It is to be found which of 14 crystals of space group Cm reaches a band gap of 3.64 eV to within 0.20 eV. For this, HSE06 calculations in VASP are run on one candidate at a time. Prior to these calculations, all structures were relaxed with PBE. The following table gives the mean atomic mass, already known, for each candidate.

| candidate | mean atomic mass (u) |
|---|---|
| KNaPt4Se3S3 | 97.96 |
| HfSiN2O | 50.12 |
| YScGa4N6 | 41.40 |
| Al4AsP3 | 34.47 |
| In5BN6 | 55.75 |
| Ge2SnTe3 | 107.80 |
| GaIn5As6 | 91.11 |
| Al3Ga2As2P3 | 46.32 |
| AlGaSbAs | 73.35 |
| Ge2Sb2Te5 | 114.09 |
| Al6Sb3AsP2 | 55.34 |
| Y2ScNbO7 | 38.88 |
| FeRuBi2O6 | 67.09 |
| LuGa2InO6 | 52.52 |

Among crystals of space group Cm, a higher mean atomic mass has mostly been found together with a smaller band gap in earlier results. The choice of the next candidate is guided by this.

A first calculation was made for Y2ScNbO7, giving 5.75 eV. Since the result was too high, AlGaSbAs was chosen next for its higher mean atomic mass of 73.35 u. A value of 1.12 eV was obtained. From a straight line through the last two points, the target is expected at a mean atomic mass of about 54.59 u. The run was made for Al6Sb3AsP2, whose mean atomic mass of 55.34 u is closest, giving 1.08 eV. The result for Al6Sb3AsP2 moved away from the target, against the rule of thumb, so the mean atomic mass is evidently not all that counts. The search was continued. Since the result was too low, YScGa4N6 was chosen next for its lower mean atomic mass of 41.40 u. A value of 3.75 eV was obtained. Since this crystal meets the target, it is taken as the result of the search, which required four runs.